Which of the films that contain tin has the desired density of states near the Fermi level?

Among 15 films that contain tin, I looked for one with a density of states near the Fermi level of 0.66 states/eV per atom (within 0.02 states/eV per atom), calculating candidates one by one with PBE in VASP 6.6.1.

Earlier calculations provide the mean nearest-neighbour distance for every candidate, as shown in the following table.

```
candidate        crystal structure                     film  mean nearest-neighbour distance (Å)
Fe2SnSb3(010)                    –  13 Å, Sn at the surface                                2.548
AuSn2(100)                    Pbca                   10.6 Å                                2.823
In2Sn(001)                       –  14 Å, Sn at the surface                                3.334
Al3Ni5Sn2(110)                   –  10 Å, Sn at the surface                                2.481
Cu3AuSn4(10-10)              P-3m1                    3.7 Å                                2.614
Cu2AgSn(100)                  Ama2                    8.9 Å                                2.655
CuAg2Sn(100)                  Pmmn                    9.4 Å                                2.844
Ni3Sn2Sb2(110)                C2/m                    7.7 Å                                2.550
Ni3Cu2Sn2(001)                C2/m                   14.5 Å                                2.459
NiAuSn2(11-20)               P-3m1                    8.3 Å                                2.617
InAuSn(110)                   I4mm                    4.7 Å                                2.953
Mn3Sn(0001)               P6_3/mmc                    8.6 Å                                2.562
Ni3CuSn2(001)                 Immm                   19.1 Å                                2.543
In2AuSn2(001)                 C2/m                    6.4 Å                                2.964
InCuAuSn(10-10)                  –   8 Å, In at the surface                                2.679
```

For films that contain tin, previous results indicate that the mean nearest-neighbour distance and the density of states near the Fermi level tend to move in opposite directions: where the mean nearest-neighbour distance is larger, the density of states near the Fermi level is mostly lower. This informs the order of candidates. For the first candidate, Cu2AgSn(100), the density of states near the Fermi level comes out as 0.28 states/eV per atom. That is too low, so the next candidate should have a smaller mean nearest-neighbour distance: Ni3Cu2Sn2(001), at 2.459 Å. It gave 0.65 states/eV per atom. With this result, the crystal sought has been found, after two runs.